Calculations with PET-OMat-S, run in UPET, were set up to find the biaxial strain in its plane at which the film height of ScGe2SbSe5 (single layer) reached 13.588 Å, give or take 0.040 Å. Only a fixed set of settings was available for the simulations: -3, -1.5, 0, +1.5 and +3 %.

The search began at +3 %, which gave 12.776 Å. Since the first run, at one end of the settings, had landed too low, the remaining candidates all lay on one side of it. The calculation at +1.5 % followed and returned 12.985 Å.

A linear estimate from the last two runs put the target near -2.8 %, so the run was made at -3 %, the closest setting available. It gave 13.615 Å. This result fell within the tolerance, so no further runs were needed. In all, the search took three runs.